Screening films that contain silver by ionisation energy

Among 12 films that contain silver, we want one with an ionisation energy of 5.229 eV, give or take 0.050 eV. The calculations use LDA in SIESTA and treat one candidate per run. Before these calculations, the structures had been relaxed with PBEsol. The following table gives the band gap for each candidate, as obtained in earlier calculations.

```
candidate         crystal structure    film  band gap (eV)
Ag2SnTe3(100)                  Imm2   4.6 Å          0.656
AgIrTe4(010)                 P2_1/c   6.6 Å          0.199
YAgTe2(100)                 P-42_1m   6.9 Å          1.348
AgBi2S3Cl(010)               P2_1/m   4.0 Å          1.451
BaTiAg2Se4(001)                I222  12.6 Å          0.723
InAgSeS(11-20)                  R3m   7.7 Å          1.085
Ag2Se(100)               P2_12_12_1   4.5 Å          1.383
TaNbAg2O6(11-20)                R-3  10.9 Å          1.712
AgI(110)                  rock salt   8.5 Å          1.059
RbHfAgTe3(010)               P2_1/m   8.3 Å          1.131
NaAgBrCl(11-20)                 R3m   8.1 Å          2.435
Ag2CO3(001)                  P2_1/m  14.8 Å          0.794
```

For films that contain silver, earlier results suggest that the ionisation energy is mostly higher when the band gap is larger. The choice of candidates follows this trend. Our first calculation, for InAgSeS(11-20), gives an ionisation energy of 5.637 eV. Too high, so we choose a smaller band gap. The next candidate is Ag2SnTe3(100) (0.656 eV), which gives 4.899 eV. Fitting a straight line to the last two results places the target at a band gap of about 0.848 eV. Ag2CO3(001), at 0.794 eV, is the closest of those left, and its result is 6.392 eV. A linear estimate based on the last two results points to a band gap of about 0.687 eV. The nearest candidate still available is BaTiAg2Se4(001), with 0.723 eV. It gives 5.237 eV. With 5.237 eV, BaTiAg2Se4(001) meets the target. In total we needed four runs.